The question to be answered is which of 10 crystals of two elements has an elastic constant C11 of 366.41 GPa, within 10.00 GPa. The elastic constant C11 is calculated for one candidate at a time with optB86b-vdW in VASP 6.6.1.

For each candidate, the mean nearest-neighbour distance has been calculated previously. These values are collected in the table.

```
candidate     structure  mean nearest-neighbour distance (Å)
AlCo          CsCl type                                 2.46
ThBi          CsCl type                                 3.39
Rh2As      antifluorite                                 2.47
NiCu2          fluorite                                 2.36
ScN         zinc blende                                 2.11
LiZn              Fd-3m                                 2.65
TaC           rock salt                                 2.23
Ga2Pt      antifluorite                                 2.58
ZnO           rock salt                                 2.15
AlSb        zinc blende                                 2.68
```

The selection is guided by earlier results for crystals of two elements, in which a larger mean nearest-neighbour distance mostly accompanies a lower elastic constant C11.

TaC is calculated first. The result is 748.49 GPa.

Since the result exceeds the target, the next candidate should have a larger mean nearest-neighbour distance. AlSb is chosen (2.68 Å), and 77.96 GPa is obtained.

The linear estimate from the last two results is a mean nearest-neighbour distance of about 2.49 Å. Since Rh2As, at 2.47 Å, is the closest candidate remaining, it is calculated next, giving 363.82 GPa.

This result is within the tolerance of the target, so the search among the crystals is complete.